Of 12 crystals of four elements, which reaches a minimum direct gap of 0.82 eV (tolerance 0.10 eV)? Each candidate is calculated in turn with r2SCAN in VASP. Known volume per atom per candidate, taken from previous calculations:

\begin{tabular}{lrr}
\hline
candidate & structure & volume per atom (Å³) \\
\hline
Ga4Sb2AsP & I-4 & 24.866 \\
ZnCdSi4O10 & Amm2 & 10.047 \\
AlFe2BiO6 & R3 & 10.955 \\
AlGaIn4N6 & P3 & 13.920 \\
Ba4BiPSe & I4mm & 44.047 \\
MgZnCd2Te4 & Cm & 33.133 \\
YScIn2N4 & R3m & 12.854 \\
YSc2InN4 & R-3m & 12.554 \\
ZnBeHgTe3 & Cm & 28.421 \\
Hf2SiSnO8 & Pm & 11.159 \\
SrAl2SnO6 & I-42m & 10.325 \\
MgSiSbAs & I2\_12\_12\_1 & 26.629 \\
\hline
\end{tabular}

Guide for the search: in crystals of four elements, earlier results pair a larger volume per atom mostly with a smaller minimum direct gap. For YScIn2N4, calculated first, the result is 1.82 eV. A larger volume per atom should lower the result. Candidate Ga4Sb2AsP (24.866 Å³) gives 0.90 eV. That matches the target within tolerance. The search ends with this crystal.